Finding the pressure that gives BaSn2AsP (P4mm) a chosen lattice parameter c

The question here is at which pressure the lattice parameter c of BaSn2AsP (P4mm) reaches 5.99 Å, within 0.02 Å. We answer it with PBEsol calculations in VASP. The list of possible settings is short: 0, 1.5, 3 and 6 GPa. Nothing outside that list can be run.

At 0 GPa, our first calculation comes out at 6.35 Å. The result is too high. It helps to recall that pressure usually shortens the lattice parameters. Following that, we try 3 GPa, which gives 6.14 Å.

A straight line through the two most recent points crosses the target at about 5.1 GPa. Running at the nearest setting, 6 GPa, gives 5.99 Å. That is within the tolerance, and the search stops after three runs.

For reference, the table collects all of those runs in sequence.

| pressure (GPa) | c (Å) |
|---|---|
| 0 | 6.35 |
| 3 | 6.14 |
| 6 | 5.99 |